Let's find, for ZrNbN2 (P-6m2), the share of Zr replaced by Hf at which the lattice parameter c is 5.564 Å, allowing 0.002 Å either way. The calculations are done with PET-MAD-S 1.6 in UPET. The runs available to us cover 0, 25, 50, 75 and 100 %, and nothing in between.

At 25 %, the first calculation comes out at 5.573 Å. The result is too high. To find out which way to go, we need a second point, taken at 0 %, and it comes out at 5.585 Å. From a linear estimate based on the last two runs, the target should be near 44 %, so the next run is at 50 %, the nearest available, giving 5.563 Å. So we are within the tolerance of the target and can stop here.